Which of 11 films that contain phosphorus has an electron affinity of 3.64 eV, within 0.05 eV? To answer this, I calculated the electron affinity of one candidate after another with r2SCAN in the unnamed code.

From earlier calculations, I have the following values of band gap for the candidates.

```
candidate,crystal structure,film,band gap (eV)
MgZn2P2(11-20),–,"8 Å, Zn at the surface",1.339
In5Sb2AsP2(010),Cm,8.7 Å,1.278
BP(11-20),wurtzite,6.3 Å,1.594
CdGeAsP(11-20),R3m,10.2 Å,0.231
RuP4(001),P-1,18.6 Å,0.611
Ba4P2O(110),Cmce,6.5 Å,1.063
In5Sb2P3(11-20),R3m,4.3 Å,1.739
MgZnCdP2(11-20),–,"8 Å, Cd at the surface",0.688
Al4SbAsP2(11-20),R3m,4.1 Å,2.271
AlGa2SbP2(010),–,"12 Å, Sb at the surface",0.490
GaIn3P4(010),Cm,4.1 Å,2.125
```

For films that contain phosphorus, earlier calculations show that the electron affinity mostly falls as the band gap rises: a larger band gap usually comes with a smaller electron affinity. This guided my choice.

The first candidate is CdGeAsP(11-20), whose electron affinity comes out as 4.75 eV. Since the result exceeds the target, the next candidate has a larger band gap. I took In5Sb2AsP2(010) (1.278 eV) and obtained 3.81 eV. A straight line through the last two results puts the target at a band gap of about 1.467 eV. Of the remaining candidates, BP(11-20) comes nearest (1.594 eV), and it gives 4.28 eV. Against the rule of thumb, BP(11-20) moved the result away from the target. The band gap evidently does not determine the outcome alone, and the search continued. To bring the result down, I turned to GaIn3P4(010), which has a larger band gap of 2.125 eV. Its result is 3.54 eV. Because this is too low, I picked In5Sb2P3(11-20) next, with a smaller band gap (1.739 eV). The calculation yields 3.60 eV. With this result, the crystal meets the target value 3.64 eV, and no further candidates were needed.